## Search for a target electron affinity among films that contain gallium

The target was an electron affinity of 3.608 eV, within 0.040 eV, and the candidates were 12 films that contain gallium. I calculated them one at a time with r2SCAN in VASP.

For each candidate, the band gap from earlier calculations is shown in the table.

```
candidate           crystal structure    film  band gap (eV)
AlGa2In2P5(010)                    Cm   7.9 Å           1.62
Ga2In3As3P2(11-20)                R3m   8.3 Å           1.50
Ga3Sb2P(010)                     Imm2  12.5 Å           0.50
Li3Al2GaO6(010)                  C2/m   4.3 Å           3.08
Ga5P4N(100)                      Imm2   7.4 Å           1.81
GaCuO2(11-20)                    R-3m   4.5 Å           0.87
AlGaIn2P4(010)                     Cm   4.0 Å           2.25
AlGa2As2P(010)                   Imm2   4.0 Å           2.04
AlGaIn2Sb4(010)                    Cm   4.5 Å           1.38
GaAs(110)                 zinc blende  10.1 Å           1.06
GaBN2(11-20)                     P3m1   5.7 Å           2.25
GaInBiAs(11-20)                   R3m   8.8 Å           0.81
```

In earlier results for films that contain gallium, the electron affinity was mostly smaller when the band gap was larger, which I used to pick the next candidate. The first candidate was Li3Al2GaO6(010), and its electron affinity came out as 2.592 eV. The result was below the target, so the next candidate needed a smaller band gap. I chose Ga2In3As3P2(11-20) (1.50 eV), which gave 3.813 eV. A linear estimate from the previous two results put the target at a band gap near 1.77 eV. Next was Ga5P4N(100), whose band gap of 1.81 eV was the closest left, and it came out at 3.914 eV. The step to Ga5P4N(100) led away from the target, against expectation, so the band gap did not tell the whole story. The search continued. Since the value was too high, I went for AlGaIn2P4(010), with a larger band gap of 2.25 eV. It came out at 3.583 eV. With this crystal inside the tolerance, the search was complete after four runs.